**Finding a crystal with a wanted band gap among crystals that contain magnesium**

The task is to pick from 12 crystals that contain magnesium the one whose band gap is 3.1 eV, to within 0.2 eV. Each candidate in turn is calculated with HISS, using the unnamed code. HSE06 was used for the relaxation that preceded these calculations.

The candidates and their known mean atomic mass are as follows.

| candidate | mean atomic mass (u) |
|---|---|
| Sr2MgSb2 (Cmc2_1) | 89 |
| Mg2Cd3Te5 (I-4m2) | 102 |
| MgHgTe2 (I-42d) | 120 |
| Mg2V2O7 (C2/m) | 24 |
| La2MgHfO6 (R-3) | 58 |
| MgMnW2O8 (P2) | 48 |
| La2MgMnO6 (R-3) | 45 |
| Mg2ZnCdSe4 (I-42m) | 68 |
| MgSiO3 (Cmcm) | 20 |
| SrMg2As2 (P-3m1) | 57 |
| Mg4Cd5HgTe10 (C222) | 107 |
| Mg2Hg3Te5 (I-4m2) | 129 |

In crystals that contain magnesium, a higher mean atomic mass tends to come with a smaller band gap. Earlier results show this, and it steers the next pick. La2MgHfO6 is tried first. Its band gap is 7.2 eV. The result exceeds the target, so a higher mean atomic mass is needed. MgHgTe2 has 120 u and gives 1.9 eV. Assuming a straight line through the last two results, the target lies at a mean atomic mass of about 106 u. We pick Mg4Cd5HgTe10, whose mean atomic mass of 107 u is closest, and get 2.2 eV. With a straight line through the last two results, we expect the target near a mean atomic mass of 68 u. We take Mg2ZnCdSe4 (68 u) and get 3.1 eV. This is the crystal we looked for.